The target is a mean nearest-neighbour distance of 2.4934 Å for NiPt (R-3m), within 0.0020 Å, and the setting to be found is the thickness of a film with (11-20) faces. All runs use PBEsol in VASP. The available settings are limited to 5.4, 6.7, 8 and 9.4 Å, and no runs are possible between or beyond them.

The search begins at 9.4 Å. The result is 2.5276 Å. The starting setting sat at the edge of what is available, and the value it produced is too high. That leaves only settings on one side. Running 8 Å next gives 2.5185 Å.

The result moved toward the target but did not reach it. Continuing in the same direction, the run at 6.7 Å gives 2.5060 Å. The direction was right, but the step was not large enough. A run further on, at 5.4 Å, gives 2.4933 Å. The value falls within the tolerance of the target, which completes the search in four runs.